Target: an effective hole mass of 1.361 mₑ for HfTi3O8 (Cm), within 0.006 mₑ. Setting: biaxial strain in the (100) plane. Method: PBEsol in the unnamed plane-wave code. Runs can be done only at -2, -1, 0, +1 and +2 %, and at no other settings.

At 0 %, the first result is 1.377 mₑ.

The value is too high so far. One run is not enough to tell which direction helps, so we try +1 % next, which gives 1.361 mₑ. This is close enough to 1.361 mₑ, and the search ends.